We search for the pressure that brings the density of AgPbAs (P4_2/mmc) to 8.10 g/cm³, within 0.05 g/cm³, using AM05 calculations in VASP 6.6.1. Only the settings 0, 1.5, 3 and 6 GPa are accessible to the calculations.

Starting at 0 GPa, the result is 7.81 g/cm³. Because pressure raises the density, a value that is too low points to the next setting, 3 GPa. It gives 8.33 g/cm³. A straight line through the two latest results meets the target near 1.7 GPa, so 1.5 GPa is run next. It gives 8.09 g/cm³. This lies within the tolerance, and the search is complete.